**Search among crystals that contain gallium for a crystal with the wanted elastic constant C12**

Among 13 crystals that contain gallium, we look for one whose elastic constant C12 equals 156.18 GPa, within 5.00 GPa, calculating one candidate after another with PBE in the unnamed plane-wave code. Earlier calculations provide the following values of the formation energy for the candidates.

```
candidate            formation energy (eV/atom)
GaInCu2O4 (P-3m1)                        -1.160
GaInBiP (R3m)                            -0.102
ZnAlGaSe4 (I-4)                          -0.740
Lu3ScAl2Ga2O12 (R3)                      -2.896
Ga2SbAs (R3m)                            -0.224
Y2GaN3 (P3m1)                            -1.024
Sr3GaN3 (P6_3/m)                         -0.621
Ga5As2P3 (R3m)                           -0.389
AlGaIn2As4 (P3m1)                        -0.293
AlGaCu2O4 (P-3m1)                        -1.663
Al3GaIn2P6 (P3m1)                        -0.435
LuAlGa2O6 (R3)                           -2.465
Ga6BiSb5 (P-4m2)                         -0.131
```

The choice follows a trend in earlier results for crystals that contain gallium: where the formation energy is higher, the elastic constant C12 is mostly lower.

For the first candidate, Y2GaN3, the calculation yields an elastic constant C12 of 96.70 GPa. The result lies below the target. We move to a lower formation energy and take LuAlGa2O6 (-2.465 eV/atom), which yields 153.96 GPa. This crystal is the one the search looks for, so the search ends here.